We sought the share of Ge replaced by Si at which the bulk modulus of NbCoGe (half-Heusler) reaches 207.4 GPa within 0.6 GPa, using PBEsol calculations in VASP. Calculations are available only at the following settings: 0, 25, 50, 75 and 100 %.

The first run, at 100 %, gives 209.7 GPa.

Since the initial calculation was performed at the extreme setting and already exceeded the target, the search could continue in one direction only. The setting 50 % was examined next and yielded 204.5 GPa.

From a linear estimate based on the last two runs, the target should be reached near 78 %. The run at 75 %, the nearest available setting, gives 207.2 GPa.

With the target of 207.4 GPa reproduced within the tolerance, the search is complete.